The question here is at which strain along [11-20] under uniaxial stress the volume per atom of NiCu9 (P-6m2) reaches 11.791 Å³, within 0.008 Å³. We answer it with calculations using EAM in LAMMPS. Calculations are available only at the following settings: -2, -1, 0, +1 and +2 %.

At 0 %, the first run gives 11.832 Å³. We know that stretching a crystal usually gives it more volume. With the value too high, the next run uses −2 % and gives 11.747 Å³. The last two runs, joined by a straight line, point to about −1.0 %. The nearest available setting is −1 %. It gives 11.791 Å³. That is close enough to the target of 11.791 Å³, and the search ends after three runs.